I want the biaxial strain in the (001) plane at which TiGe2 (Fddd) has a volume per atom of 15.85 Å³, to within 0.03 Å³. To find it, I run r2SCAN calculations in VASP. Runs are only possible at -2.25, -1.5, -0.75 and 0 %.

Starting at -1.5 %, I get 15.47 Å³.

With the value too low, I use the fact that stretching a crystal usually gives it more volume and pick 0 % next. This gives 15.83 Å³.

This is within the tolerance, so the search ends here after two runs.